**Finding the right pressure for a chosen band gap in GaBN2 (R3m)**

Calculations with MS2, run in GPAW 26.7.0, are used here to find the pressure that brings the band gap of GaBN2 (R3m) to 2.886 eV within 0.010 eV. Here the choice is restricted: a run can be set up at 0, 5, 10 and 20 GPa, but nowhere else.

To begin with, a calculation at 0 GPa yields 2.933 eV. With the first run at a limit of the range and its value too high, the remaining candidates all lie on one side. Trying 10 GPa next gives 2.832 eV. A linear estimate puts the target at about 4.7 GPa. With 5 GPa as the closest available setting, the calculation returns 2.883 eV. With that, the target of 2.886 eV is met within the tolerance after three runs.

The table below lists every run described above, in the order in which it was made.

| pressure (GPa) | band gap (eV) |
|---|---|
| 0 | 2.933 |
| 10 | 2.832 |
| 5 | 2.883 |